The pressure is sought at which the change in volume per atom of HfTa2NbN4 (Cmmm) comes to -0.5 % (tolerance 0.1 %). Method: PET-MAD-S 1.6 in UPET. The calculations can be run at 1.5, 3, 4.5 and 6 GPa and at no other setting.

A first run at 6 GPa yields -2.2 %. Since the first run, at an end setting, already gave a value that is too low, only one side is left. Next: 3 GPa, giving -1.1 %. A straight line through the last two runs reaches the target near 1.4 GPa. The nearest available setting, 1.5 GPa, gives -0.6 %. The result is close enough to -0.5 %, so the search is complete after three runs.